Here we search among crystals. There are 11 crystals that contain phosphorus to choose from. We want a transverse speed of sound of 3.27 km/s (within 0.08 km/s). Each calculation uses UPET with PET-OMAD-S and covers one candidate. The mean atomic mass needs no new calculation. Here are the known values for all candidates.

| candidate | mean atomic mass (u) |
|---|---|
| Ca2YPC (P4/mmm) | 42 |
| Mg3Sb2As2P2 (P-42m) | 59 |
| In2Pt8P (P4/mmm) | 166 |
| Ga2In2Sb3P (R3m) | 96 |
| In3AsPN (P3m1) | 77 |
| Al3In3P2N4 (P3m1) | 45 |
| In4SbAsP2 (Cm) | 90 |
| Li2Zn2AsP (P-4m2) | 42 |
| AlInP2 (P3m1) | 51 |
| MgGa2P2 (P6_3/mmc) | 45 |
| Al4AsP3 (P-43m) | 34 |

Here a rule from crystals that contain phosphorus helps. As the mean atomic mass goes up, the transverse speed of sound mostly goes down in these crystals. We choose accordingly. We begin with In4SbAsP2. Its calculated transverse speed of sound is 2.17 km/s. Since the value is too low, a crystal with a lower mean atomic mass is chosen next. This is Li2Zn2AsP, with 42 u, and it gives 3.30 km/s. We have found the crystal we were looking for. The search is over.